At which pressure does the volume per atom of Mg3PbS4 (R3m) come to 24.4 Å³, within 0.1 Å³? This is determined here with PBE calculations carried out in VASP. For this question, the available settings are 0, 1, 2, 3 and 4 GPa. Runs at any setting in between cannot be made.

The initial run is made at 0 GPa and gives 25.8 Å³.

Pressure lowers the volume per atom, as is known from physics. With the current value too high, this fixes the side on which the next setting lies, and 2 GPa was therefore run. Its result was 24.8 Å³.

A linear estimate from the last two points puts the target at roughly 2.8 GPa. The next run is therefore made at 3 GPa, the nearest available setting, and gives 24.4 Å³.

This is within the tolerance, and the search ends here after three runs.